## Identifying a crystal with a given elastic constant C11 among crystals that contain oxygen

Which of 9 crystals that contain oxygen has an elastic constant C11 of 241.81 GPa (tolerance 5.00 GPa)? Candidates are evaluated sequentially with HSE06 in the unnamed code.

From earlier calculations, the candidates have the following mean nearest-neighbour distances:

| candidate | mean nearest-neighbour distance (Å) |
|---|---|
| CaGeO3 (cubic perovskite) | 2.0200 |
| YScCO (P6_3mc) | 2.1603 |
| GaIrO4 (I4_1md) | 1.9130 |
| Ti2N2O (I4/mmm) | 1.8764 |
| Rb2KTa3O9 (P3m1) | 2.1072 |
| YGaCO (P6_3mc) | 2.0548 |
| La3ScO (Pm-3m) | 2.7771 |
| HfO2 (rutile) | 2.0904 |
| SrMnSO6 (P312) | 1.7754 |

The selection is guided by earlier results for crystals that contain oxygen: in these, the elastic constant C11 mostly falls as the mean nearest-neighbour distance rises. For CaGeO3, the first candidate, the calculated elastic constant C11 is 360.81 GPa. The next candidate, YScCO, has a larger mean nearest-neighbour distance of 2.1603 Å, chosen because the last result was too high. Its result is 239.35 GPa. This crystal is therefore identified as the one sought, and no further candidates are examined.